The aim is to identify, among 10 crystals that contain gallium, one with a longitudinal speed of sound of 6.22 km/s within 0.10 km/s. The candidates are calculated one after the other with SevenNet-l3i5 in SevenNet. Values of the volume per atom are available from earlier calculations for all candidates and are summarised in the following table.

\begin{tabular}{lrr}
\hline
candidate & structure & volume per atom (Å³) \\
\hline
AlGa2P2N & Imm2 & 16.9 \\
Mn3Ga & Pm-3n & 11.7 \\
AlGa3In2As6 & P3m1 & 25.7 \\
Al2GaCd3Bi3Te3 & Cm & 35.0 \\
AlGa2InSbAs3 & Cm & 26.5 \\
Al10GaInAs12 & Amm2 & 24.1 \\
AlGa2InSe6 & Cm & 26.7 \\
GaCdSbSe & R3m & 29.9 \\
Ga2Ru & P4/mmm & 17.1 \\
CaGaO & P4/nmm & 16.2 \\
\hline
\end{tabular}

For crystals that contain gallium, a larger volume per atom has mostly been found to go with a lower longitudinal speed of sound in earlier results, and the choice of the next candidate is guided accordingly.

The calculation is first performed for CaGaO, yielding a longitudinal speed of sound of 5.23 km/s. A crystal with a smaller volume per atom is needed because the last value is too low. The choice falls on Mn3Ga (volume per atom 11.7 Å³), which gives 6.17 km/s. The result lies within the tolerance of the target, so this is the crystal that was looked for, and the search is concluded after two runs.